# Finding the strain along [1-100] under uniaxial stress at which WS2 (R3m) reaches a target volume per atom

The question is which strain along [1-100] under uniaxial stress gives WS2 (R3m) a volume per atom of 17.749 Å³, with a tolerance of 0.010 Å³. HSE06+D3 calculations in VASP 6.6.1 settle it. Only the settings -2.4, -1.6, -0.8 and 0 % are available for calculation, and no values in between can be run.

The first run, at -1.6 %, gives 17.836 Å³.

It is known that stretching a crystal usually gives it more volume. Because the current value is too high, the next run used -2.4 % and obtained 17.750 Å³. That result is within the tolerance, and the search stops after two runs.